This search looked for the strain along [110] under uniaxial stress at which LiH (rock salt) had a volume per atom of 7.453 Å³, within 0.020 Å³. All runs used LDA in SIESTA 5.4.2. Calculations were possible only at -3, -1.5, 0, +1.5 and +3 %, so the search was restricted to these settings.

Starting at 0 %, the calculation returned 7.660 Å³.

So far the value had been too high. It is established that stretching a crystal usually gives it more volume, so -1.5 % was chosen for the next run, and it gave 7.560 Å³.

A straight line through the last two runs reached the target at about -3.1 %. The nearest available setting was -3 %, which gave 7.459 Å³.

The value fell within the tolerance around the target of 7.453 Å³, which ended the search.

The table below lists all runs described above, in the order in which they were made.

| strain (%) | volume per atom (Å³) |
|---|---|
| 0 | 7.660 |
| -1.5 | 7.560 |
| -3 | 7.459 |